Using optB88-vdW in SIESTA, I calculate the ionisation energy of 9 sheets that contain tin one by one until one comes to 6.961 eV, within 0.080 eV. Before starting, I list the band gap of the candidates, which earlier calculations have already provided.

| candidate | form | band gap (eV) |
|---|---|---|
| SnSe2 | single layer | 0.731 |
| SnO | 2 layers | 1.982 |
| ZrSnN2Cl2 | 2 layers | 1.116 |
| Zr2HfSnO8 | single layer | 2.345 |
| ZrSnO4 | single layer | 2.280 |
| Pt2SnS6 | single layer | 1.931 |
| HfSn2Se6 | single layer | 0.222 |
| SnS2 | single layer | 1.372 |
| SnO2 | single layer | 2.407 |

To pick candidates, I rely on what earlier results show for sheets that contain tin: those with a larger band gap mostly have a higher ionisation energy.

My first calculation is for Zr2HfSnO8, which gives 8.052 eV. The result is above the target. I therefore choose SnS2, with a smaller band gap of 1.372 eV, and get 7.002 eV. So this crystal is the one I wanted, and I stop here.